To find the biaxial strain in the (0001) plane at which Cd2PI (R3m) has an in-plane stress of -0.88 GPa (within 0.20 GPa), calculations were run with PBE+D3(BJ) using SIESTA. The settings covered by the runs are -1.5, -0.75, +0.75 and +1.5 %. No other settings can be checked with this data.

A first run is made at -1.5 %. It gives -1.64 GPa. We know that more stretching needs more tensile stress. With the value so far too low, the next run is placed at -0.75 %. It gives -0.79 GPa. The target is met at -0.75 %, with a result of -0.79 GPa. This took two runs. An interpolation between the runs puts the setting for exactly -0.88 GPa at about -0.829 %.